**Searching crystals of space group P1 that contain oxygen for a target band gap**

Search among 10 crystals of space group P1 that contain oxygen for a band gap of 3.82 eV within 0.10 eV, calculating one candidate at a time with r2SCAN in GPAW.

The volume per atom of each candidate is known from earlier calculations.

```
candidate     volume per atom (Å³)
Si3GeN4O2                    12.38
Na4MgZnSi2O8                 12.63
SiGe3N4O2                    13.33
ZrGe2S2O4                    17.49
Ge2SnS5O                     23.52
TiGe2S2O4                    17.69
SiGeSnO6                     14.33
Ge2SnS2O4                    17.80
SiGeO4                       17.88
Ge2SnS4O2                    21.85
```

In earlier results for crystals of space group P1 that contain oxygen, the band gap is mostly smaller when the volume per atom is larger. This is used to pick candidates.

1. Beginning with Ge2SnS5O, the result is 2.02 eV.
2. That is too low, so the next candidate has a smaller volume per atom: TiGe2S2O4, with 17.69 Å³. It gives 2.54 eV.
3. The result is too low, so SiGe3N4O2 follows, its volume per atom smaller at 13.33 Å³. Result 3.86 eV.

This crystal meets the target of 3.82 eV within tolerance. Search ends.